At what share of Mg replaced by Zn does the volume per atom of Mg3CoF8 (C2/m) reach 11.085 Å³, within 0.020 Å³? We answer this with PBEsol calculations in Quantum ESPRESSO. Keep the available settings in mind. They are 0, 33.3, 66.7 and 100 %, and nothing in between.

Our first setting is 100 %. It gives 11.536 Å³. Since the first setting was at the end of the list and gave a value that is too high, the remaining settings all lie on one side. We take 66.7 %. The result is 11.402 Å³.

That step went the right way, but not far enough. The next run is at 33.3 %, further on. It gives 11.245 Å³. Good direction, but we need more. At 0 % the result is 11.096 Å³. Good, that is within the tolerance. No more runs are needed.